Take InCu4Bi (P-6m2). We change its pressure until the lattice parameter a is 4.48 Å, within 0.01 Å. The calculations are PET-OMat-S, done in UPET. There are runs at 0, 4, 8 and 12 GPa. Those are the only settings we can use.

At 0 GPa, the first run gives 4.58 Å. The value came out too high. What we know is that pressure usually shortens the lattice parameters. So 8 GPa is the sensible next step. It gives 4.48 Å. That is close enough to the target. The search took two runs.